Here the target is a mean nearest-neighbour distance of 2.415 Å for Ge (diamond), within 0.005 Å, and the quantity we vary is the share of Ge replaced by Si. Calculations are done with PBEsol in GPAW. Keep in mind that calculations are available only at 0, 37.5, 62.5, 75 and 100 %, so the answer has to be one of these settings.

Starting at 100 %, we find 2.356 Å. A value that is too low at an extreme setting leaves only one direction open. Accordingly, 75 % was examined next, and it gave 2.372 Å. From the last two runs, a linear estimate gives roughly 8 %. The closest available choice is 0 %, where we find 2.463 Å. The linear estimate through the last two runs is about 40 %. At 37.5 %, the nearest setting available, the result is 2.415 Å. The result lies within the tolerance, and we are done.

The following table gathers every run from the steps above, in the order they were made.

| share replaced (%) | mean nearest-neighbour distance (Å) |
|---|---|
| 100 | 2.356 |
| 75 | 2.372 |
| 0 | 2.463 |
| 37.5 | 2.415 |